Among 14 crystals that contain oxygen, the aim was to find one with an electronic permittivity of 4.75 within 0.20. The electronic permittivity was calculated for one candidate at a time with PBE in VASP 6.6.1. The table below gives the minimum direct gap for each candidate, as obtained in previous calculations.

| candidate | structure | minimum direct gap (eV) |
|---|---|---|
| NaHO | P2_1/m | 2.852 |
| MgIn2O4 | spinel | 1.829 |
| CaHfMoO6 | F-43m | 1.373 |
| RbKHgO2 | I4mm | 2.041 |
| LiLaTi2O6 | P4/mmm | 2.200 |
| MgTiO3 | cubic perovskite | 2.158 |
| Ba2TaGaO6 | P4/mmm | 1.792 |
| CO2 | R32 | 6.038 |
| ScPO4 | I-4 | 5.176 |
| ScTaO4 | I-4m2 | 2.993 |
| ZrHf2TiO8 | C222 | 2.955 |
| LiYSeO | P3m1 | 1.836 |
| NaAu3O2 | P-3m1 | 1.530 |
| BaSrHf2O6 | Cmmm | 3.796 |

Among crystals that contain oxygen, earlier results showed that the electronic permittivity was mostly lower where the minimum direct gap was larger, and candidates were chosen accordingly.

The first candidate was LiLaTi2O6, for which the electronic permittivity came out as 6.34. The value was above the target. A crystal with a larger minimum direct gap, BaSrHf2O6 at 3.796 eV, was calculated next and yielded 4.50. The value was below the target. A crystal with a smaller minimum direct gap, ScTaO4 at 2.993 eV, was calculated next and yielded 4.75. This matched the target of 4.75 within the tolerance, so this crystal was the one being looked for.